Worked exercise: searching crystals that contain cobalt for a given maximum zone-centre phonon frequency without LO shift

Our target is a maximum zone-centre phonon frequency without LO shift of 360.4 cm⁻¹, with a tolerance of 4.0 cm⁻¹. The candidates are 9 crystals that contain cobalt. We compute their maximum zone-centre phonon frequencies without LO shift one by one with MACE-MPA-0 in MACE 0.3.16.

We already have the mean atomic mass for each crystal. It is shown in the table.

```
candidate              mean atomic mass (u)
VCoCu (I4mm)                           57.8
Nb2Co3Ir3 (P-4m2)                     117.4
Al3CoNiCu (P3m1)                       43.7
Ta2NbCo9 (P4/mmm)                      82.1
Mn2CoNiSb2 (R3m)                       78.5
Fe2CoNi8Pd (P4/mmm)                    62.2
TiCoBi (half-Heusler)                 105.3
AlCoRuSn (P4mm)                        76.4
AlCo (P2_13)                           43.0
```

We can use a trend found in earlier results for crystals that contain cobalt. In these crystals, the maximum zone-centre phonon frequency without LO shift is mostly lower where the mean atomic mass is higher. That guides our choice. We start with AlCoRuSn. The calculation gives 294.7 cm⁻¹. We are below the target. We therefore move to a lower mean atomic mass. The candidate AlCo has 43.0 u and gives 359.9 cm⁻¹. That completes the search. The answer is AlCo, at 359.9 cm⁻¹, after two runs.